Crystals that contain boron: locating a crystal with a prescribed bulk modulus

We searched 10 crystals that contain boron for a crystal whose bulk modulus equals 196.92 GPa to within 9.00 GPa, calculating one candidate at a time with r2SCAN in VASP.

For each candidate, the mean nearest-neighbour distance was already available from earlier calculations and is listed here.

| candidate | structure | mean nearest-neighbour distance (Å) |
|---|---|---|
| GaB2As3 | P3m1 | 2.1290 |
| TiB2 | P6/mmm | 1.9579 |
| GaB3N4 | P-43m | 1.6513 |
| ScB2 | P6/mmm | 2.0558 |
| AlB3As4 | Amm2 | 2.1320 |
| AlBN2 | P3m1 | 1.6418 |
| MoB3 | R-3m | 1.8722 |
| BN | rock salt | 1.7465 |
| Zr2BC | P4/mmm | 2.3999 |
| InBP2 | R3m | 2.1275 |

The choice was guided by earlier results for crystals that contain boron, in which a larger mean nearest-neighbour distance mostly went with a lower bulk modulus. The search began with MoB3, which gave 279.25 GPa. The result was too high, so a crystal with a larger mean nearest-neighbour distance was chosen next: ScB2, with a mean nearest-neighbour distance of 2.0558 Å. It gave 196.05 GPa. This value agreed with the target of 196.92 GPa within the tolerance, and the crystal was taken as the one sought.